**Search over pressure for a chosen volume per atom of Sn3PbTe4 (Pm-3m)**

The aim was to find the pressure at which the volume per atom of Sn3PbTe4 (Pm-3m) reached 29.2 Å³, within 0.2 Å³. Calculations with SCAN in VASP 6.6.1 were used. Runs were possible only at 0, 1.5, 3 and 6 GPa.

The search started at 0 GPa, which gave 32.4 Å³. The value so far was too high. Since pressure lowers the volume per atom, the next run used 3 GPa, which gave 30.5 Å³. From a straight line through the last two points, the target lay at about 5.1 GPa. A run at the nearest available setting, 6 GPa, returned 29.1 Å³. Target met at 6 GPa, with 29.1 Å³, after three runs.